The share of Mg replaced by Sn required for a chosen bulk modulus in Mg2SiGeN4 (Pc)

We wish to determine the share of Mg replaced by Sn for which Mg2SiGeN4 (Pc) has a bulk modulus of 147.6 GPa, allowing a tolerance of 6.0 GPa. Each trial is a calculation with SevenNet-0, carried out in SevenNet. The search is restricted to the settings at which runs can be performed, namely 0, 25, 50, 75 and 100 %.

Starting at 25 %, we obtain 130.4 GPa. Because the value is too low and its dependence on the setting is not yet known, a second run follows at 75 %. It gives 92.8 GPa. A linear estimate from the last two results places the target near 2 %. We therefore run at 0 %, the nearest setting available, and obtain 158.0 GPa. No available setting meets the target of 147.6 GPa. It lies between the results for the neighbouring settings 0 % and 25 %, but both fall outside the tolerance. The nearest result is that for 0 %, namely 158.0 GPa, and linear interpolation places the target at about 9 %.